### Screening crystals of space group P6_3/mmc for a target bulk modulus

Among 10 crystals of space group P6_3/mmc, which one has a bulk modulus equal to 44.24 GPa, to within 7.00 GPa? We answer this by calculating the bulk modulus of candidates in turn, using SevenNet-0 in SevenNet 0.13.0. For each candidate the volume per atom has been calculated before, and the values are listed in the table.

\begin{tabular}{lr}
\hline
candidate & volume per atom (Å³) \\
\hline
LaCuO2 & 18.298 \\
Ta6In5 & 20.509 \\
Pb3BPO3 & 18.599 \\
TiNi2Sb & 14.954 \\
CaAuAs & 23.092 \\
ZrW3C2 & 13.934 \\
WMo2N3 & 10.249 \\
LaAs & 36.233 \\
Zr2TeC & 18.485 \\
TiMo2N & 13.136 \\
\hline
\end{tabular}

In earlier results for crystals of space group P6_3/mmc, those with a larger volume per atom have mostly had a lower bulk modulus, so we choose candidates with this in mind. The first candidate is TiNi2Sb, whose bulk modulus comes out at 144.27 GPa. Too high, so a larger volume per atom is wanted. We take Ta6In5 (20.509 Å³), which yields 123.35 GPa. Since the value is too high, we choose CaAuAs, with a larger volume per atom of 23.092 Å³, and obtain 57.04 GPa. That is too high, so we turn to a crystal with a larger volume per atom: LaAs, whose volume per atom is 36.233 Å³. It gives 43.38 GPa. So this is the crystal we were seeking, and no further candidates need be examined.